Target: a mean nearest-neighbour distance of 1.8628 Å for GaN (P4_2/mnm), within 0.0030 Å. The setting varied is share of Ga replaced by Al, and each run is carried out with HSE06 in the unnamed plane-wave code. Only the settings 0, 25, 50, 75 and 100 % are available for runs in this workflow.

Starting at 50 % gives a value of 1.8892 Å.

This is too high, and one run does not show which way to go, so a second run is made at 0 %. It gives 1.9168 Å.

A straight line through the last two runs reaches the target at about 98 %. The nearest available setting is 100 %, which gives 1.8619 Å.

The result is close enough to 1.8628 Å, and the search stops here after three runs.